For C (P6_3/mmc), the biaxial strain in the (0001) plane is sought at which the volume per atom equals 9.21 Å³ to within 0.04 Å³. Each run uses optB88-vdW in SIESTA. Calculations are available only at -1.2, 0, +1.2 and +2.4 %.

We start at +1.2 %, which gives 8.95 Å³.

It is known that stretching a crystal usually gives it more volume. With the value so far too low, the search moves to +2.4 %, which yields 9.22 Å³.

With this result inside the tolerance, the search is complete after two runs.

Exactly 9.21 Å³ would require about +2.36 %, as interpolation between the runs shows.